**Search over biaxial strain in the (010) plane for a set density in BN (Fmm2)**

The question is at what biaxial strain in the (010) plane the density of BN (Fmm2) reaches 2.505 g/cm³, to within 0.010 g/cm³. It is answered by calculations with LDA in VASP. The set-up allows -3, -1.5, 0, +1.5 and +3 % only, so any answer has to come from one of these.

At +3 % the calculation returns 2.223 g/cm³.

0 % was chosen next because stretching a crystal usually lowers its density and the last value was too low. It comes out at 2.357 g/cm³.

By a linear estimate the target sits at about −3.3 %, so the next run is at the nearest available setting, −3 %. Result: 2.508 g/cm³.

That is near enough to 2.505 g/cm³. Search finished after three runs.